At which biaxial strain in the (001) plane does the volume per atom of Hg5Te3Se2 (C2) reach 33.4 Å³, within 0.1 Å³? Calculations with PBE in Quantum ESPRESSO are used to answer this question. Calculations are available only at the following settings: -3, -1.5, 0, +1.5 and +3 %.

At 0 %, the starting point, the calculation returns 34.4 Å³. It is well established that stretching a crystal usually gives it more volume. As the current result was too high, the setting -1.5 % was the sensible next choice, and it returned 33.9 Å³. A straight line through the previous two results meets the target at approximately -3.0 %. Running at the nearest available setting, -3 %, gives 33.5 Å³. The result falls within the tolerance, which concludes the search.

All runs mentioned in the preceding account appear in the table below, listed in the order in which they were performed.

```json
[
  {"strain (%)": 0, "volume per atom (Å³)": 34.4},
  {"strain (%)": -1.5, "volume per atom (Å³)": 33.9},
  {"strain (%)": -3, "volume per atom (Å³)": 33.5}
]
```